# Share of In replaced by Sc as a means of setting the mean nearest-neighbour distance of GaIn3O6 (R3)

For GaIn3O6 (R3), we seek the share of In replaced by Sc that brings the mean nearest-neighbour distance to 2.010 Å, allowing a deviation of 0.002 Å. The values come from VASP calculations with PBEsol. Calculations are available at 0, 33.3, 66.7 and 100 % and at no other settings.

A first calculation is made at 66.7 % and returns 2.021 Å. With only one value, and that one above the target, the direction of the next step is not yet known. A run at 100 % is therefore added, giving 2.009 Å.

The run at 100 % gives 2.009 Å, which meets the target. In all, two runs were needed. If the runs are interpolated, the setting for exactly 2.010 Å comes out at about 97.2 %.